This section asks which strain along [010] under uniaxial stress gives Ta3SbO10 (Pm) a minimum direct gap of 1.34 eV, within 0.02 eV, and answers it with PBE calculations in SIESTA. Calculations can be done at 0, +0.75, +1.5 and +2.25 % and at no other setting.

A first calculation at 0 % yields 1.48 eV.
A value that is too high at the outermost setting leaves a single direction open. The search therefore continues with +1.5 % and obtains 1.21 eV.
A linear estimate from the last two runs puts the target at about +0.78 %. The nearest available setting, +0.75 %, gives 1.34 eV.
The result lies close enough to 1.34 eV, so the search stops after three runs.